The question was which of 14 crystals that contain barium comes to a minimum direct gap of 6.6 eV, within 0.2 eV. I calculated the minimum direct gap one candidate at a time with PBE0 in VASP. I should add that the structures used here had already been relaxed with LDA. I started from the known mean atomic mass of each candidate, listed in the table below.

```
candidate                  mean atomic mass (u)
BaSnO3 (cubic perovskite)                    61
BaCO3 (P6_3/mmc)                             39
BaTiO3 (Amm2)                                47
BaCuTeF (P4/nmm)                             87
BaSrHfTiO6 (Pmm2)                            55
BaSrZrTiO6 (Pmm2)                            46
BaCO3 (Pnma)                                 39
BaSrHf2O6 (Amm2)                             68
BaHf2PbO6 (Amm2)                             80
BaCO3 (C2/m)                                 39
BaZrO3 (cubic perovskite)                    55
BaTiO3 (P4mm)                                47
BaCaHf2O6 (Amm2)                             63
BaCuSeF (P4/nmm)                             75
```

Among crystals that contain barium, a higher mean atomic mass has mostly gone with a smaller minimum direct gap in earlier results, which helped decide which candidate to try.

My first choice was BaHf2PbO6, and its minimum direct gap turned out to be 5.9 eV. Being too low, the result pointed to a crystal with a lower mean atomic mass. That was BaCuSeF, at 75 u, with a result of 3.2 eV. Contrary to the rule of thumb, BaCuSeF took the value further from the target, which shows that the mean atomic mass does not decide everything. The search went on nonetheless. Since the result was below the target, I moved to BaCO3 (P6_3/mmc), with a lower mean atomic mass of 39 u, and got 6.8 eV. That makes this crystal the one being looked for, and the search stops here.